At which pressure does the band gap of ZrHfO4 (Cmmm) reach 3.783 eV, within 0.009 eV? We answer this with calculations using LDA in Quantum ESPRESSO. The calculations can be done only at 0, 4, 8 and 12 GPa.

We begin with 4 GPa. This gives 3.720 eV.

The result is below the target. We do not yet know the direction. A second run at 8 GPa gives 3.779 eV.

The search ends here. At 8 GPa the value is 3.779 eV, which meets the target of 3.783 eV. It took two runs.